The task: find, among 11 crystals that contain sulfur, a crystal whose minimum direct gap is 2.9 eV, within 0.1 eV. Each candidate gets its own GLLB-SC calculation in GPAW. All structures here are relaxed beforehand with PBE.

The mean atomic mass is known for all candidates. The table collects it.

```
candidate,mean atomic mass (u)
MgZn2SeS2 (I-4m2),49.7
Mg8SeS7 (P3m1),31.1
InS (Pnnm),73.4
Zn2CdS3 (R3),56.6
Ge2TeS (Cm),76.2
ZrHfS4 (P-4m2),66.3
Zn3TeSeS (P3m1),72.5
Cd3HgSe2S2 (Pm),95.0
Ge5Te3SeS (Cm),85.7
HfSnPb2S6 (Pmm2),90.4
Mg5Cd5Se8S2 (Cm),69.0
```

For crystals that contain sulfur, earlier results link a higher mean atomic mass to a smaller minimum direct gap in most cases. We let this steer the search. The first candidate is Mg5Cd5Se8S2. It gives 2.5 eV. The result falls short, so we pick ZrHfS4, whose mean atomic mass is lower at 66.3 u. We obtain 2.0 eV. The result for ZrHfS4 moves away from the target, against the rule of thumb, so the mean atomic mass does not decide everything. Since the value lies below the target, we move to a lower mean atomic mass and take Zn2CdS3, at 56.6 u. It yields 2.9 eV. This crystal meets the requirement, and we end the search.